At what pressure does the volume per atom of Ge3SnSe3S (Pmm2) come to 19.942 Å³, within a tolerance of 0.100 Å³? This is settled by calculations at the PBEsol level in VASP 6.6.1. Calculations are, however, available only at 0, 2, 4 and 8 GPa, so the answer must be drawn from these settings alone.

Starting at 2 GPa, one obtains 21.625 Å³. 4 GPa is the setting taken next. The reasoning is straightforward: the value is at present too high, and pressure lowers the volume per atom. At 4 GPa the calculation gives 20.981 Å³. Drawing a straight line through the two most recent results, one expects the target at roughly 7.2 GPa. At 8 GPa, the nearest available setting, the value is 19.982 Å³. The result lies within the tolerance, so no further runs are needed.